### Matching the minimum optical phonon frequency of SiGeSn2 (Pmm2) to a target through the biaxial strain in the (001) plane

We searched for the biaxial strain in the (001) plane that brings the minimum optical phonon frequency of SiGeSn2 (Pmm2) to 55.74 cm⁻¹ within 0.40 cm⁻¹, using LDA in VASP 6.6.1. We can run at -2, -1, 0, +1 and +2 % and at no other setting.

A first calculation at 0 % yields 52.12 cm⁻¹. That is too low, and one run does not show which way to go, so a second run follows at -1 %. It gives 47.00 cm⁻¹. From a straight line through the last two runs, the estimate is +0.7 %. The run at +1 %, nearest to it, gives 55.04 cm⁻¹. The last step went the right way but not far enough, so the next run is at +2 %. It gives 55.97 cm⁻¹. This lies close enough to the target of 55.74 cm⁻¹, and the search is complete after four runs.